Finding the biaxial strain in the (0001) plane that gives ZnCdTe2 (R3m) the density we want

We want to find the biaxial strain in the (0001) plane at which ZnCdTe2 (R3m) has a density of 5.61 g/cm³, give or take 0.01 g/cm³. To get there, we run PBE in GPAW 26.7.0. We can only run it at -3.6, -2.4, -1.2 and 0 %, so those are the settings to pick from.

Starting at 0 %, we get 5.53 g/cm³. The value so far is too low, and we know that stretching a crystal usually lowers its density. That points us to -1.2 %, which gives 5.62 g/cm³. So we're within the tolerance, and that ends the search. To hit 5.61 g/cm³ exactly, interpolation between the runs suggests about -1.07 %.